The question addressed here is at which biaxial strain in the (001) plane the strain normal to the plane of Zr2FeBiTe2 (P-4m2) reaches -2.71 %, within 0.30 %, and it is answered by MACE-MPA-0 calculations in MACE. Calculations are available only at -3, -1.5, +1.5 and +3 %, so the answer can be given only in terms of these settings.

At -3 %, the initial run produces 3.75 %. The value obtained so far is too high, and since a crystal that is stretched in a plane usually gets thinner across it, the next run was placed at +1.5 %, which gave -1.42 %. A linear estimate based on the last two runs puts the target near +2.6 %. Since the closest setting available is +3 %, the run is made there, with a result of -2.70 %. With this value inside the tolerance, the search is complete, having taken three runs in total.